## Search over biaxial strain in the (0001) plane for the target mean nearest-neighbour distance of AlP (wurtzite)

At which biaxial strain in the (0001) plane does the mean nearest-neighbour distance of AlP (wurtzite) come to 2.330 Å, within 0.002 Å? Calculations with revPBE+D3(BJ) in VASP answer this. The set of permitted settings is -1, 0, +1 and +2 %. Runs outside this set are not possible.

Starting at 0 %, the calculation gives 2.344 Å. Status: too high. Because stretching a crystal usually moves its atoms apart, the search moves to −1 %, which yields 2.331 Å. This is within tolerance of the target, and the search ends.